Calculations with PET-MAD-S 1.6, performed in UPET, were used to establish at which pressure the mean nearest-neighbour distance of AgInTe2 (I-42d) came to 2.759 Å within a tolerance of 0.002 Å. No settings other than 0, 0.5, 1, 1.5 and 2 GPa could be used for the runs.

Starting at 0.5 GPa, the calculation gave a value of 2.790 Å. The current value was too high, and because pressure usually brings the atoms closer together, the search turned to the side this implied. At 1 GPa the result was 2.779 Å. A linear estimate put the target at approximately 1.91 GPa. The closest setting that could be used was 2 GPa, where the result was 2.759 Å. As this was within the tolerance, the search stopped at that point.